## Finding the biaxial strain in the (001) plane that gives CaSO4 (Cmcm) a chosen minimum direct gap

Our task is to find the biaxial strain in the (001) plane at which CaSO4 (Cmcm) has a minimum direct gap of 8.711 eV, within 0.010 eV. Calculations with HSE06@PBE, run in GPAW, will answer it. Before these calculations, the structures were relaxed with a different method, PBEsol. We can carry out runs at -2.4, -1.6, -0.8 and 0 % and at no other settings.

At 0 %, the starting point, the result is 8.621 eV.

Starting at an end of the range gave a value that was too low. That leaves a single direction to search in, and the next choice is -0.8 %. It yields 8.717 eV. This is within the tolerance, and the search ends here after two runs.